Candidates: 13 films that contain aluminium. Target work function: 4.765 eV, within 0.030 eV. Method: PBE in VASP 6.6.1, one candidate at a time.

Earlier calculations supply the mean nearest-neighbour distance for each candidate. The table below gives them.

```
candidate	crystal structure	film	mean nearest-neighbour distance (Å)
Al4In(110)	I4/mmm	8.5 Å	2.9088
Al4P2TeS2(11-20)	–	8 Å, Te at the surface	2.4176
AlNi2Sb(100)	Pmn2_1	7.7 Å	2.4581
Al2NiAg(11-20)	R3m	8.6 Å	2.5322
AlPt(110)	P2_13	10.4 Å	2.5531
AlInPt(110)	half-Heusler	4.4 Å	2.5337
Al3Cu2(10-11)	R-3m	4.9 Å	2.4746
AlFeCo2(110)	P4/mmm	8.1 Å	2.4095
AlIn2As3(001)	–	8 Å, In at the surface	2.6519
AlNi2Ru2(001)	–	7 Å, Ni at the surface	2.5272
Ti5Al9Ag6(100)	–	10 Å, Ag at the surface	2.7273
Al2BiAs(11-20)	R3m	6.4 Å	2.5531
Al3NiRhIr(110)	P4mm	6.3 Å	2.5245
```

Earlier results cover films that contain aluminium. In these, the work function is mostly smaller where the mean nearest-neighbour distance is larger. The search uses this as a guide.

Candidate one is Al2NiAg(11-20). Result: 4.206 eV. This undershoots. The search turns to AlFeCo2(110), whose mean nearest-neighbour distance is smaller at 2.4095 Å. The result is 4.755 eV. This is the crystal sought. The search ends after two runs.